Which of 12 crystals that contain sulfur has a formation energy of −1.5211 eV/atom, within 0.0600 eV/atom? Runs with PBE in Quantum ESPRESSO test one candidate at a time.

Known values of volume per atom from earlier calculations are given in the table for each candidate.

| candidate | volume per atom (Å³) |
|---|---|
| SnPbSeS (P4/mmm) | 27.566 |
| Hf2SN (Pmm2) | 14.772 |
| SrLiB3S6 (Cc) | 21.790 |
| HgS (P6_3mc) | 27.008 |
| Ti4SN4O (Cm) | 17.140 |
| Mg4MnS5 (P3m1) | 22.891 |
| MgZnSeS (Pmm2) | 23.294 |
| Zn3SeS2 (P3m1) | 21.208 |
| Ca6Ge2SO (Fm-3m) | 24.796 |
| Ti2Pb2SO5 (Amm2) | 15.926 |
| CsGaSO (Pmm2) | 23.967 |
| Ca2SeSO6 (Pmn2_1) | 14.637 |

Earlier results for crystals that contain sulfur show a trend. Those with a larger volume per atom mostly have a higher formation energy. This guides the choice of candidates.

1. Start with SnPbSeS. The run gives −0.4692 eV/atom.
2. The result is too high. Next is a crystal with a smaller volume per atom: Ti4SN4O, with 17.140 Å³. It gives −1.5527 eV/atom.

This is the crystal we were looking for. No further candidate is needed.